### Screening of crystals of space group C2/m for a target formation energy

The aim of this search is to identify, among 9 crystals of space group C2/m, one whose formation energy equals −1.59 eV/atom to within 0.10 eV/atom. Each candidate was calculated individually with MACE 0.3.16 at the MACE-MPA-0+D3(BJ) level. Known values of mean atomic mass for the candidates are collected in the table below.

```
candidate  mean atomic mass (u)
Sr2MgB2O6                    29
NaSc2AgO4                    36
LaScO3                       46
CuPH2O2                      21
Bi4Te4SeS                   146
GeSn2Se6                     87
BiBr                        144
ZrHfS4                       66
ZrHf2TiS8                    63
```

Earlier results for crystals of space group C2/m show that those with a higher mean atomic mass mostly have a higher formation energy, and this trend was used to guide the choice of candidates.

The first calculation, for Bi4Te4SeS, yields a formation energy of −0.34 eV/atom. As the result exceeds the target, we turned to ZrHfS4, whose mean atomic mass is lower (66 u). The calculated value is −1.67 eV/atom. This is the crystal sought, identified after two runs.